Our question: among 12 films with (100) faces, which one has an ionisation energy of 8.07 eV, to within 0.09 eV? Each candidate is calculated separately with HSE06 in VASP. The structures used here were relaxed beforehand with PBEsol, another method.

Earlier calculations give the band gap for every candidate, as shown in the following table.

```
candidate,crystal structure,film,band gap (eV)
Al5Sb3As2(100),I-4m2,4.2 Å,1.98
In2TeS(100),Pmn2_1,8.4 Å,1.40
Ga4InAs5(100),I-4,4.6 Å,1.00
CdPbS2(100),Pmn2_1,3.9 Å,2.15
Sc2GeS4(100),I-4m2,7.8 Å,1.39
BaCdAsF(100),P4/nmm,13.1 Å,1.67
TaBiTe4(100),Pmn2_1,7.7 Å,0.99
Zr5Ti5S2O18(100),–,"10 Å, S at the surface",3.81
Al5SbAs4(100),I-4m2,8.2 Å,1.42
Al5As3P2(100),I-4m2,4.0 Å,2.69
LiMgAs(100),P4/nmm,11.8 Å,0.24
LiSbTe2(100),P-42_1m,7.3 Å,1.29
```

Earlier results tell us something helpful about films with (100) faces: those with a larger band gap mostly have a higher ionisation energy. We let this guide the search.

First up is BaCdAsF(100), for which we obtain 3.94 eV. To bring the value up toward the target, we try Zr5Ti5S2O18(100), with a larger band gap of 3.81 eV. The result is 8.06 eV. This crystal matches the target closely enough, and the search is complete.